## On the choice of share of Ge replaced by Sn that gives SiGe3O8 (P2/m) a desired band gap

We ask what share of Ge replaced by Sn brings the band gap of SiGe3O8 (P2/m) to 1.127 eV, allowing a deviation of 0.020 eV. The answer is sought through calculations with PBE in the unnamed plane-wave code. It should be kept in mind that the available settings are restricted to 0, 33.3, 66.7 and 100 %, and no calculation can be performed between or beyond them.

A first calculation at 0 % yields 1.873 eV.

The search began at an end of the available settings, where the result proved too high. With every remaining option on the opposite side, the natural next step was 66.7 %, and it produced 1.171 eV.

The last step went the right way but not far enough, so the next run goes further, to 100 %. It gives 1.127 eV.

The value is within the tolerance, so the search stops at this point.